The static permittivity of 13 crystals that contain silicon is to be calculated with r2SCAN in the unnamed code, one candidate at a time, until one meets 8.28 within 0.30.

For each candidate, the band gap has already been calculated, and these values are collected in the following table.

| candidate | structure | band gap (eV) |
|---|---|---|
| SiO2 | rutile | 6.51 |
| Si2SnO6 | C2 | 4.09 |
| SiSe2 | P3_221 | 2.03 |
| Si2N2O | Cmc2_1 | 5.61 |
| Si3Ge2SnN8 | Cc | 3.30 |
| Si2GeSn3N8 | Cm | 1.60 |
| Cd2SiSnP4 | I-4 | 1.58 |
| Si3Ge3N8 | Cc | 3.88 |
| SiC | zinc blende | 1.71 |
| SiS2 | P3_221 | 2.85 |
| HfSiO4 | F-43m | 5.35 |
| Si3Sn3N8 | Cc | 1.89 |
| Li2SiF6 | P321 | 9.58 |

For crystals that contain silicon, earlier results indicate that the static permittivity is mostly lower where the band gap is larger, and the search made use of this.

The first candidate is Si3Ge2SnN8, whose static permittivity comes out as 9.11.

This is too high, so a crystal with a larger band gap comes next: Si3Ge3N8, whose band gap is 3.88 eV. It gives 8.40.

Its value matches the target of 8.28 within the tolerance, so this crystal is the one the search was looking for.